Screening crystals of space group P-4m2 that contain germanium for a specified density

Which of these 14 crystals of space group P-4m2 that contain germanium reaches a density of 6.0 g/cm³, within 0.2 g/cm³? Candidates are calculated singly with PBE in CP2K.

Each candidate's mean atomic mass is available from the start:

```
candidate,mean atomic mass (u)
Si7Ge8Sn,56
Hf2SiGeS2,87
GeSn2C,81
ZrGeO4,38
TaSiGe2,89
HfSiGe2,88
Ge6SnPb5,133
WSiGe2,89
GeSn3,107
Si3Ge,39
Hf2SiGeSe2,103
SiGe2C,46
Si5Ge6Sn,58
GeC3,27
```

Guide: in earlier results for crystals of space group P-4m2 that contain germanium, the density is mostly higher where the mean atomic mass is higher. The first candidate is Ge6SnPb5, with a density of 6.7 g/cm³. To bring the value down, we choose a lower mean atomic mass. Hf2SiGeSe2 has 103 u and gives 9.1 g/cm³. With Hf2SiGeSe2, the result departs from the target despite the rule of thumb. Mean atomic mass is therefore not everything, and we proceed. Since the value is too high, SiGe2C follows, its mean atomic mass being lower at 46 u. It yields 4.5 g/cm³. A straight line through the last two results puts the target at a mean atomic mass of about 65 u. Of the crystals left, Si5Ge6Sn comes nearest (58 u), and it gives 4.1 g/cm³. The result for Si5Ge6Sn moved away from the target, against the rule of thumb, so mean atomic mass is not all that counts. The search goes on. Since the value is too low, WSiGe2 follows, its mean atomic mass being higher at 89 u. It yields 6.5 g/cm³. Linear estimate from the last two results: a mean atomic mass of about 83 u. The closest remaining candidate is GeSn2C, at 81 u. It gives 5.8 g/cm³. This crystal meets the tolerance and ends the search.